At which biaxial strain in the (010) plane does the density of NiCuAg4Sn2 (Pm) reach 10.274 g/cm³, within 0.020 g/cm³? PBEsol calculations in VASP 6.6.1 answer this. The set of possible settings consists of -3.6, -2.4, -1.2 and 0 % and nothing in between.

At 0 %, the first calculation yields 9.958 g/cm³. We know that stretching a crystal usually lowers its density. With the current value too low, this points to -2.4 %, which yields 10.181 g/cm³. Through the last two results, a straight line hits the target near -3.4 %. At -3.6 %, the nearest setting we can use, we get 10.281 g/cm³. We accept this result, since it falls within the tolerance around the target 10.274 g/cm³. The search ends after three runs.